Identifying a crystal with a chosen effective electron mass among crystals of two elements

Which of 11 crystals of two elements has an effective electron mass of 0.45 mₑ, within 0.03 mₑ? We calculate the effective electron mass one candidate at a time with GLLB-SC in GPAW. Before the calculations, each crystal structure was relaxed with r2SCAN. The candidates and their band gap, as obtained in earlier calculations, are:

| candidate | structure | band gap (eV) |
|---|---|---|
| Hf3N4 | Fd-3m | 2.444 |
| AlAs | zinc blende | 2.514 |
| PbCl2 | Pnma | 6.280 |
| AlP | zinc blende | 2.777 |
| HgTe | P3_221 | 1.186 |
| CuBr | zinc blende | 2.144 |
| Si9Pb | I-4 | 0.871 |
| SiO2 | Fd-3m | 10.153 |
| HgTe | P3_121 | 1.176 |
| CaSe | rock salt | 4.126 |
| TiO2 | Fd-3m | 5.713 |

Prior data on crystals of two elements link a larger band gap with a larger effective electron mass in most cases. This relation directs the search.

First, SiO2 is calculated, yielding 0.63 mₑ. The result exceeds the target. We turn to PbCl2, whose band gap is smaller at 6.280 eV, and obtain 0.96 mₑ. PbCl2 departs from the rule of thumb, as its result lies further from the target. Factors beyond band gap play a role. Since the value lies above the target, we choose HgTe (P3_221), a crystal with a smaller band gap (1.186 eV). It returns 0.46 mₑ. No further candidates need to be examined, since this crystal meets the tolerance.